At which biaxial strain in the plane normal to [001] does the minimum direct gap of CsLiBr2 (P4/nmm) come to 5.10 eV, within 0.01 eV? Calculations with r2SCAN in the unnamed code answer this. The data set covers -0.72, 0, +0.37, +1.5 and +3.95 % and no intermediate settings.

Starting at −0.72 % gives a value of 5.27 eV. A first run at the edge of the range gave a value that was too high. Because settings remain on one side only, 0 % is tried next. It gives 5.25 eV. Since the direction was right but the step too small, +0.37 % comes next, with 5.24 eV. Still short of the target, though in the right direction. Going on to +3.95 % gives 5.09 eV. That is within the tolerance. The setting sought is +3.95 %, with 5.09 eV, found after four runs. For exactly 5.10 eV, interpolation between the runs gives a setting of about +3.711 %.